The search covers 10 films with (11-20) faces. The goal is a surface energy of 0.555 J/m², within 0.040 J/m². Each candidate is calculated in turn with MACE-MPA-0+D3(BJ) in MACE 0.3.16. The candidates and their mean nearest-neighbour distances from earlier calculations are listed in the table.

| candidate | crystal structure | film | mean nearest-neighbour distance (Å) |
|---|---|---|---|
| LaMg2TaO6(11-20) | R-3 | 8.4 Å | 2.015 |
| ZnHg2SeS2(11-20) | P3m1 | 4.2 Å | 2.419 |
| CdHgSeS(11-20) | R3m | 6.4 Å | 2.548 |
| Cd3Hg2SeS4(11-20) | R3m | 6.4 Å | 2.526 |
| ZnCdO2(11-20) | R3m | 5.1 Å | 1.979 |
| LiNbO3(11-20) | R-3 | 5.2 Å | 1.911 |
| MgZnSeS(11-20) | P3m1 | 6.1 Å | 2.365 |
| HfSiC2(11-20) | R3m | 8.3 Å | 1.926 |
| GaInN2(11-20) | R3m | 10.2 Å | 1.966 |
| ZnSe(11-20) | R3m | 8.0 Å | 2.409 |

Earlier results on films with (11-20) faces give a trend. Where the mean nearest-neighbour distance is larger, the surface energy is mostly lower. The choice of candidate follows it. The first calculation, for HfSiC2(11-20), gives 1.327 J/m². The result lies above the target. Next is ZnHg2SeS2(11-20), with a larger mean nearest-neighbour distance of 2.419 Å. It gives 0.292 J/m². The linear estimate from the last two results is a mean nearest-neighbour distance of about 2.294 Å. Among the remaining candidates, MgZnSeS(11-20) is nearest, with 2.365 Å. The result is 0.567 J/m². This is the crystal that was sought. The search ends.